## Searching crystals with the antifluorite structure for a chosen elastic constant C12

Which of 17 crystals with the antifluorite structure had an elastic constant C12 of 82.0 GPa, within 4.0 GPa? The elastic constant C12 was calculated for one candidate at a time with PET-OMat-S in UPET 0.3.1.

For each candidate, the mean nearest-neighbour distance was known from previous calculations. These values are collected in the following table.

```
candidate  mean nearest-neighbour distance (Å)
Al2Mo                                     2.63
Ca2Sn                                     3.28
K2S                                       3.23
Ir2P                                      2.42
Mg2Pb                                     2.99
Al2Ni                                     2.46
In2Si                                     2.94
Cd2Pt                                     2.80
Li2S                                      2.47
Cs2S                                      3.56
In2Au                                     2.88
Rb2S                                      3.39
Co2P                                      2.23
Ga2Pt                                     2.61
In2Ni                                     2.70
Na2S                                      2.84
Al2Ru                                     2.54
```

Among crystals with the antifluorite structure, a larger mean nearest-neighbour distance had mostly gone together with a lower elastic constant C12 in earlier results. The search made use of this.

The first candidate was Cd2Pt, with an elastic constant C12 of 75.3 GPa. That was too low, so the next candidate had a smaller mean nearest-neighbour distance: In2Ni, with 2.70 Å. It gave 50.6 GPa. The value for In2Ni ended up further from the target, so the mean nearest-neighbour distance evidently did not settle everything. The search proceeded. With the result too low, the next pick was Ir2P, whose mean nearest-neighbour distance was smaller at 2.42 Å. It gave 131.8 GPa. Fitting a straight line to the two latest results gave a mean nearest-neighbour distance of about 2.59 Å. The nearest remaining candidate, Ga2Pt with 2.61 Å, yielded 81.9 GPa. That was close enough to 82.0 GPa, so this crystal was the one the search had been looking for. It took four runs.